This entry searches for the strain along [010] under uniaxial stress at which PH20C20S12O4F6 (P-1) has a volume per atom of 11.835 Å³, within 0.007 Å³. All runs use r2SCAN+D4 in the unnamed code. Runs are available only at -1.5, -0.75, 0, +0.75 and +1.5 %.

The search starts at 0 %. The result is 11.790 Å³. The value is too low, and stretching a crystal usually gives it more volume. So +1.5 % comes next. It gives 11.864 Å³. A linear estimate from the last two runs puts the target at about +0.91 %. The next run is at +0.75 %, the nearest setting. Result: 11.831 Å³. This meets the target of 11.835 Å³. No further runs.